## Finding the strain along [100] under uniaxial stress that gives Ni3Pt5Si6Ge2 (Pm) the wanted density

The question is at which strain along [100] under uniaxial stress the density of Ni3Pt5Si6Ge2 (Pm) reaches 10.32 g/cm³, within 0.01 g/cm³. I answer it with PBE calculations in the unnamed plane-wave code. For this check, calculations are possible at 0, +0.75, +1.5 and +2.25 % only, and I cannot add intermediate settings.

A first calculation at +0.75 % yields 10.35 g/cm³. The value so far is too high. Since stretching a crystal usually lowers its density, I moved to +1.5 %, which gave 10.32 g/cm³. This is close enough to the target of 10.32 g/cm³, and the search ends after two runs.